Using PET-MAD-S 1.6 in UPET, we look for the thickness of a film with (001) faces at which BeAu (P2_13) reaches a surface energy of 1.254 J/m², allowing a deviation of 0.007 J/m². It is worth keeping in mind that the runs are limited to a fixed set of settings, namely 4.7, 7, 9.3 and 11.6 Å.

Our first run is at 9.3 Å. It gives 1.232 J/m². Too low, then. To learn which way to go, a second run is made at 4.7 Å, and it gives 1.111 J/m². The direction was wrong, and we switch to 11.6 Å, on the other side. There the value is 1.249 J/m². With this value inside the tolerance, the search is complete after three runs.